The biaxial strain in the (001) plane at which the volume per atom of La2NiSnO6 (P2_1/c) reaches 13.48 Å³, within 0.01 Å³, is sought. It is determined by calculations with PBE in the unnamed code. No settings other than 0, +0.5, +1 and +1.5 % are available for runs.

At 0 %, a value of 13.27 Å³ is obtained. A value that is too low has been obtained up to this point. Given that stretching a crystal usually gives it more volume, the next run is made at +1 %. The result is 13.41 Å³. A linear estimate from the last two results places the target near +1.50 %. The closest setting available is +1.5 %, which yields 13.48 Å³. With this result inside the tolerance, the search is complete after three runs.